This workflow searches for the biaxial strain in the (001) plane that brings the volume per atom of Ba2HfTiO6 (Pmm2) to 13.983 Å³ (tolerance 0.020 Å³). Each run is a PET-MAD-S 1.6 calculation in UPET 0.3.1. No intermediate settings are available, as runs are limited to 0, +0.8, +1.6 and +2.4 %.

A first calculation at 0 % returns 13.819 Å³.

Because stretching a crystal usually gives it more volume and the current value is too low, the workflow selects +1.6 % as the next setting. It returns 14.125 Å³.

The last two runs, joined by a straight line, point to about +0.86 %. Running at the nearest available setting, +0.8 %, gives 13.971 Å³.

The run at +0.8 % gives 13.971 Å³, which is close enough to 13.983 Å³. In total, three runs were needed.